Locating a chosen density within crystals of space group Fdd2

The aim of this search is a density of 4.911 g/cm³ within 0.200 g/cm³ among 12 crystals of space group Fdd2. The density of each candidate was calculated individually with PBEsol in VASP 6.6.1. The following table lists the mean atomic mass of each candidate, which was known before the search.

| candidate | mean atomic mass (u) |
|---|---|
| P2Se5 | 65.26 |
| La2AlPd2 | 103.53 |
| Au2Se3 | 126.17 |
| Mn3O4 | 32.69 |
| BaTeF6 | 47.36 |
| Nb2Te2O9 | 45.00 |
| Sr2AlPd2 | 83.01 |
| ZrP2S6 | 38.39 |
| Eu2AlPd2 | 108.75 |
| Sr3Sb4 | 107.13 |
| TiAl4W | 56.61 |
| Ca3P4 | 34.88 |

Earlier results for crystals of space group Fdd2 show that those with a higher mean atomic mass mostly have a higher density. I used this to guide the choice of the next candidate.

For the first candidate, Sr3Sb4, the calculation gives 5.299 g/cm³. Since the result exceeds the target, the next candidate has a lower mean atomic mass. I took Sr2AlPd2 (83.01 u) and obtained 5.759 g/cm³. The result for Sr2AlPd2 moved away from the target, contrary to the rule of thumb, so the mean atomic mass is clearly not the only factor. I continued the search from here. To bring the result down, I turned to TiAl4W, which has a lower mean atomic mass of 56.61 u. Its result is 5.126 g/cm³. A linear estimate from the last two points gives a mean atomic mass of about 47.64 u, so I chose BaTeF6, whose mean atomic mass of 47.36 u is the nearest among the remaining candidates. This gives 4.968 g/cm³. For BaTeF6, I obtain 4.968 g/cm³, which satisfies the target after four runs.